Goal: the biaxial strain in the (100) plane that brings the density of HfPtS4 (P2/m) to 6.80 g/cm³, within 0.02 g/cm³. Each run is a calculation with optB88-vdW in CP2K 2026.2. The calculations can be set up at -3.6, -2.4, -1.2 and 0 %, and at no other settings.

The run at 0 % comes out at 6.68 g/cm³. The value so far is too low. Since stretching a crystal usually lowers its density, the next run moves to -2.4 %, which gives 6.86 g/cm³.

From the last two runs, a linear estimate gives -1.6 %. The closest setting available is -1.2 %, and it gives 6.76 g/cm³. The available settings do not allow a result within the tolerance of the target. The two neighbours -2.4 % and -1.2 % bracket the target of 6.80 g/cm³, but both miss it. The better of them is -1.2 %, with 6.76 g/cm³. Drawing a straight line between their results, the target is reached at about -1.7 %.